Suppose we want the basal-plane product of resistivity and mean free path of Nb2C (CdI2 type) to be 20.672 ×10⁻¹⁶ Ω m², give or take 0.200 ×10⁻¹⁶ Ω m². What pressure is needed? Calculations with PBE, using VASP 6.6.1, will tell us. Only the following settings are available for the runs: 0, 3, 6 and 12 GPa.

Our first calculation is at 0 GPa. The result is 22.854 ×10⁻¹⁶ Ω m². Our first run sat at one end of the range of settings, and the value it gave was too high. The only way forward is towards the other end, so we try 3 GPa next and obtain 21.848 ×10⁻¹⁶ Ω m². The last two runs define a straight line, which crosses the target near 6.5 GPa. The closest setting on offer is 6 GPa. It gives 20.648 ×10⁻¹⁶ Ω m². That falls within the tolerance, and the search is complete.